# ScInW2O8 (P-3m1): determination of the pressure that yields a specified band gap

The aim is to find the pressure at which the band gap of ScInW2O8 (P-3m1) reaches 6.1 eV, within 0.1 eV. This is determined by calculations with CAM-B3LYP in the unnamed plane-wave code. All structures were relaxed beforehand with r2SCAN, and these geometries were kept for the present calculations. Of all conceivable settings, runs are possible only at 0, 2, 4, 6 and 8 GPa.

The first run, at 0 GPa, gave 7.4 eV. The first run was made at the extreme end of the available settings, and its result was too high. Only settings on one side therefore remain, and 4 GPa was taken next. It gave 6.6 eV. A straight line through the last two runs reaches the target at about 6.5 GPa. The nearest available setting, 6 GPa, gave 6.3 eV. From a straight line through the last two points, the target is expected at approximately 7.3 GPa, so the nearest available setting, 8 GPa, was used next, giving 6.1 eV. The target of 6.1 eV is thereby met within the tolerance, and the search was stopped.

All runs described above are listed in the following table in the order in which they were carried out.

```
pressure (GPa)  band gap (eV)
0                         7.4
4                         6.6
6                         6.3
8                         6.1
```